### Which pressure gives TlBiS2 (R-3m) the wanted minimum direct gap

At which pressure does the minimum direct gap of TlBiS2 (R-3m) reach 0.651 eV, within 0.020 eV? We answer this with r2SCAN calculations in VASP. Only the settings 0, 1, 2 and 4 GPa are available for runs.

At 0 GPa, the calculation gives 0.727 eV. 2 GPa is tried next and gives 0.570 eV. It was the only direction left, because the first run used an extreme setting and its value was too high.

The last two runs, joined by a straight line, point to about 1.0 GPa. The closest setting we can use is 1 GPa, giving 0.647 eV. That is close enough to the target of 0.651 eV, and no further runs are needed.

All runs from this page are collected below in the order they were carried out.

| pressure (GPa) | minimum direct gap (eV) |
|---|---|
| 0 | 0.727 |
| 2 | 0.570 |
| 1 | 0.647 |